Searching crystals of space group Pm for a given formation energy

The aim is to find, among 15 crystals of space group Pm, a crystal with a formation energy of -0.6827 eV/atom within 0.1000 eV/atom. Candidates are calculated one after another with MACE-MPA-0 in MACE.

The mean nearest-neighbour distance of each candidate is known from earlier calculations and is listed below.

```
candidate    mean nearest-neighbour distance (Å)
HfTi2NbO8                                  1.982
ZrNb2Pb3O9                                 2.119
Sn2TeS                                     2.762
Al3GaO6                                    1.895
FeCo2Ni2Ru                                 2.504
Fe3Pt5                                     2.640
Sc3Al3Ga2N8                                1.946
HfTa3Si4                                   2.509
Fe3Co2Ni6Pt                                2.491
Zr4HfTi3Si8                                2.537
Co3IrSi4                                   2.304
LaYScBiO6                                  2.165
Pt3IrSi3Ge                                 2.440
ZrTi2Pb3O9                                 2.025
PdPt2IrSi4                                 2.432
```

Earlier results for crystals of space group Pm show that those with a larger mean nearest-neighbour distance mostly have a higher formation energy. This guides the choice of candidates. First in line is ZrTi2Pb3O9, with a calculated value of -2.5040 eV/atom. To bring the value up, the search moves to a larger mean nearest-neighbour distance. With 2.440 Å, Pt3IrSi3Ge is chosen, and it gives -0.6415 eV/atom. That matches the target of -0.6827 eV/atom, so this is the crystal that was sought.